Screening of point defects in crystals that contain tungsten for a prescribed change in volume per atom

Using UPET 0.3.1 and PET-OMat-S+D3(BJ), the change in volume per atom is calculated for candidates from a set of 10 point defects in crystals that contain tungsten, one at a time, until a value within 0.100 % of 0.751 % is found. The distance to the site's neighbours of each candidate, known from earlier calculations, is listed below.

| candidate | crystal structure | defect | mean distance to neighbours (Å) |
|---|---|---|---|
| WMoSe4 | P-3m1 | Br-doped, cell of 36 atoms | 2.613 |
| WMo3Se2S6 | Pm | 8.33% Bi | 2.862 |
| WMo3Se8 | Pmm2 | Bi-doped, cell of 24 atoms | 2.799 |
| W2SeS3 | P3m1 | Cl-doped, cell of 24 atoms | 2.474 |
| WMo3Se3S5 | Cm | Re-doped, cell of 24 atoms | 2.452 |
| WMoSe3S | Cm | P-doped, cell of 24 atoms | 2.450 |
| W4Se5S3 | Cm | As-doped, cell of 24 atoms | 2.567 |
| WMoSeS3 | P3m1 | Fe-doped, cell of 24 atoms | 2.312 |
| MgZnW2O8 | P2 | N-doped, cell of 24 atoms | 1.875 |
| W3MoSe8 | Pmm2 | Br-doped, cell of 24 atoms | 2.596 |

Selection rule, valid for point defects in crystals that contain tungsten: a larger distance to the site's neighbours mostly indicates a larger change in volume per atom, according to earlier results.

Candidate 1: P-doped WMoSe3S. Calculated change in volume per atom: −0.313 %.

The value is too low. Br-doped WMoSe4, with its larger distance to the site's neighbours of 2.613 Å, is calculated next and yields 0.303 %.

Joining the last two results by a straight line gives a distance to the site's neighbours of about 2.732 Å for the target. The closest candidate left is Bi-doped WMo3Se8, at 2.799 Å, which yields 4.623 %.

Outcome: no match. Expected range of distance to the site's neighbours, derived from the results so far and the search rule: 2.613 Å to 2.799 Å. Untried candidates within this range: none. Closest computed value: 0.303 %, for Br-doped WMoSe4. Runs performed: three runs.